### Choosing the biaxial strain in the (10-10) plane that gives Mg14AlSb (P-6m2) its target mean nearest-neighbour distance

Task: determine the biaxial strain in the (10-10) plane for which the mean nearest-neighbour distance of Mg14AlSb (P-6m2) equals 3.0476 Å to within 0.0040 Å, using SevenNet-l3i5 calculations in SevenNet 0.13.0. Calculations can only be run at the following settings: -3.6, -2.4, -1.2 and 0 %.

A first calculation at 0 % yields 3.1276 Å. The current result is too high. Given that stretching a crystal usually moves its atoms apart, −2.4 % is the sensible next choice, and it yields 3.0759 Å. Linearly, the target would lie at about −3.7 %. The closest setting available is −3.6 %. It gives 3.0478 Å. That lies within the tolerance, and the search is complete after three runs.